The question was at which share of P replaced by Si the lattice parameter c of PdP2 (C2/c) comes to 5.9068 Å, within 0.0010 Å. We answered it with MACE-MPA-0+D3(BJ) calculations in MACE 0.3.16. Runs can be performed at 0, 4.17, 6.25 and 12.5 %, and at no other setting.

A first calculation at 6.25 % yielded 5.8953 Å.

Since one run alone gives no direction and the value was too low, a second run followed at 12.5 %. It yielded 5.9066 Å. This meets the tolerance. In total, the search required two runs.